The task is to find the share of F replaced by Cl at which LiF (rock salt) has a lattice parameter a of 4.700 Å, to within 0.050 Å. Each run uses PBEsol in Quantum ESPRESSO 7.5. Runs can only be done at 0, 25, 50, 75 and 100 %. Nothing in between is available.

A first run at 100 % gives a value of 5.062 Å.

With the first run at an extreme setting giving too high a value, there was only one way to go, and 50 % was run next, giving 4.665 Å. That is close enough to the target of 4.700 Å, so the search stops here after two runs.